The task is to find, among 13 crystals of space group I-4m2, a crystal with a formation energy of −0.408 eV/atom, within 0.100 eV/atom. Candidates are calculated one after another with PBE in Quantum ESPRESSO. Earlier calculations give the volume per atom for each candidate, as shown below.

\begin{tabular}{lr}
\hline
candidate & volume per atom (Å³) \\
\hline
SnPb & 30.952 \\
YScAl2Ga4N8 & 12.605 \\
YCoCuP2 & 14.393 \\
B3AsN2 & 8.290 \\
LuYV2O8 & 13.161 \\
NbMnO4 & 12.373 \\
KAlF4 & 16.767 \\
GeSn2 & 32.114 \\
Zn4BeTe5 & 28.063 \\
Si2Ge & 21.402 \\
GeBiSbTe4 & 33.140 \\
PbBi2Te4 & 37.115 \\
YTaO4 & 14.923 \\
\hline
\end{tabular}

The choice is guided by earlier results for crystals of space group I-4m2, which show that those with a larger volume per atom mostly have a higher formation energy.

We begin with YTaO4, which gives −3.209 eV/atom.

Since the value lies below the target, GeBiSbTe4 follows, with its larger volume per atom of 33.140 Å³. It yields −0.030 eV/atom.

The last two results indicate, by a linear estimate, a volume per atom of roughly 30.974 Å³. Among those left, SnPb with 30.952 Å³ is nearest, and its result is 0.107 eV/atom.

The result for SnPb moved away from the target, against the rule of thumb, so the volume per atom is not all that counts. The search continues. Since the value lies above the target, Zn4BeTe5 follows, with its smaller volume per atom of 28.063 Å³. It yields −0.423 eV/atom.

Since this is within the tolerance, this crystal is the one that was looked for.